This brief records a search among 12 crystals of four elements for an estimated Vickers hardness of 8.28 GPa (tolerance 0.20 GPa). Each candidate is calculated in turn with UPET 0.3.1 at the PET-OMAD-S level.

Earlier calculations provide the formation energy for every candidate, as given in the following table.

| candidate | formation energy (eV/atom) |
|---|---|
| Al2InAs2N (I-4m2) | −0.354 |
| Al3Ga2Sb4As (Cm) | −0.156 |
| AlGaBP3 (P3m1) | −0.241 |
| SiGeSnN4 (Pm) | −0.356 |
| AlIn4BP6 (P3m1) | −0.069 |
| GaInAsN (R3m) | 0.159 |
| Si4GeSnC6 (Cm) | 0.088 |
| Al3Ga2InSb6 (P1) | −0.104 |
| AlGa4As2P3 (Cm) | −0.392 |
| Ga5InSbAs5 (P3m1) | −0.240 |
| In4SbAs2P (Cm) | −0.148 |
| In6Sb3AsP2 (Pmm2) | −0.107 |

In earlier results for crystals of four elements, the formation energy and the estimated Vickers hardness mostly move in opposite directions, so that a higher formation energy tends to accompany a lower estimated Vickers hardness. This informs the choice of candidate.

Calculation begins with GaInAsN, which gives 2.48 GPa.

The last value being too low, AlIn4BP6 follows, with a lower formation energy of −0.069 eV/atom. It returns 4.31 GPa.

The value lies below the target. Moving to a lower formation energy, the next choice is Ga5InSbAs5 (formation energy: −0.240 eV/atom), with the result 4.72 GPa.

Being too low, the last result points to a lower formation energy. SiGeSnN4, with −0.356 eV/atom, is calculated next and gives 8.26 GPa.

This candidate satisfies the target within the tolerance, which completes the search after four runs.